The task is to find out at which thickness of a film with (010) faces the ionisation energy of Bi2O3 (P2_1/c) equals 5.263 eV, within 0.010 eV, using calculations with PBE+D4 in VASP 6.6.1. A different method, PBEsol, was used earlier to relax the crystal structures. The available settings are 4, 8.1, 12.1 and 16.2 Å, and runs can only be done at these values.

For a start, we try 12.1 Å, which gives 5.002 eV.

That is too low, and one run alone does not tell us which way to go, so we make a second run at 4 Å. It gives 5.262 eV. Good, that lies within the tolerance of the target value. The search ends here.